Finding the biaxial strain in the (001) plane that gives Nb5Ge3 (I4/mcm) a chosen density

At what biaxial strain in the (001) plane does the density of Nb5Ge3 (I4/mcm) reach 8.25 g/cm³, within 0.02 g/cm³? Calculations with MACE-MPA-0 in MACE answer this. The choice of setting is limited to -2, -1, 0, +1 and +2 %.

The first setting tried is -1 %. It yields 8.49 g/cm³. So far the result is too high. We know that stretching a crystal usually lowers its density. That points to 0 %, which gives 8.41 g/cm³. By a linear estimate, the target lies at about +2.0 %. The closest available setting is +2 %, and it gives 8.24 g/cm³. Close enough to the target of 8.25 g/cm³. The search ends after three runs.